For MgHgTeSe (R3m), the strain along [1-100] under uniaxial stress is changed until the minimum direct gap is 0.99 eV, within 0.01 eV. All runs are done with HSE06@PBE in GPAW. All structures come from an earlier relaxation with PBEsol. Only the values -4.5, -3, -1.5 and 0 % can be sampled in the calculations.

At −4.5 %, the first run gives 0.82 eV. Run one used the outermost setting, and the value came out too low. The remaining settings are all on one side. The search moved to −3 %. This run gave 0.89 eV. A straight line through the last two runs reaches the target at about −0.9 %. The nearest available setting is −1.5 %, which gives 0.95 eV. The last two runs, joined by a straight line, point to about −0.5 %. At 0 %, the nearest available setting, the result is 1.02 eV. The results for −1.5 % and 0 % lie on either side of the target of 0.99 eV. These settings are neighbours. Neither is within the tolerance, so no setting fits. The nearest result is 1.02 eV, from 0 %. Between the two, a straight line reaches the target at about −0.6 %.